### Finding the strain along the line at right angles to a shortest lattice vector under uniaxial stress that gives BiSbTe3 (single layer) the wanted electron affinity

Using PBE+D4 in VASP, I vary the strain along the line at right angles to a shortest lattice vector under uniaxial stress until the electron affinity of BiSbTe3 (single layer) is 4.187 eV to within 0.008 eV. My runs have to be done at one of -1.5, -0.75, 0, +0.75 and +1.5 %.

At 0 % the result is 4.246 eV. The value is above the target. To find out which way to move, I ran +1.5 %, which gives 4.348 eV. The linear estimate from the last two runs is about -0.87 %. I used -0.75 %, the closest setting, and got 4.209 eV. Closer, but not there yet. Going further in the same direction, -1.5 % gives 4.182 eV. This is within tolerance, so the search ends after four runs. Between the runs, an interpolation puts exactly 4.187 eV at about -1.361 %.